The question here is which share of P replaced by As brings the volume per atom of GaIn3P4 (Amm2) to 24.854 Å³, within 0.100 Å³. We answer it with PBE+D3(BJ) calculations in VASP 6.6.1. Runs are possible at 0, 25, 50, 75 and 100 %, and at no other settings.

A first calculation at 0 % yields 24.177 Å³. The opening run sat at one end of the range of settings, and its value was too low. With only one direction left to explore, we move to 25 %, which produces 24.877 Å³. This is close enough to the target of 24.854 Å³, and the search stops. To hit 24.854 Å³ exactly, interpolation between the runs points to roughly 24.2 %.